# Using biaxial strain in the (100) plane to steer Ba2Zn3As2O2 (I4/mmm) toward a chosen in-plane stress

This search concerns Ba2Zn3As2O2 (I4/mmm): which biaxial strain in the (100) plane gives an in-plane stress of −1.62 GPa, within 0.40 GPa? Each run is a PET-MAD-S 1.6 calculation in UPET. The settings available for the runs are -3, -1.5, +1.5 and +3 %, and no others.

The first run, at +3 %, gives 3.15 GPa. The current value is too high. From physics, more stretching needs more tensile stress. That points us to +1.5 %, and the run gives 1.67 GPa. A linear estimate based on the last two runs gives −1.8 %. Next is −1.5 %, the closest available setting, with a result of −1.89 GPa. The result matches the target within the tolerance, so we stop here.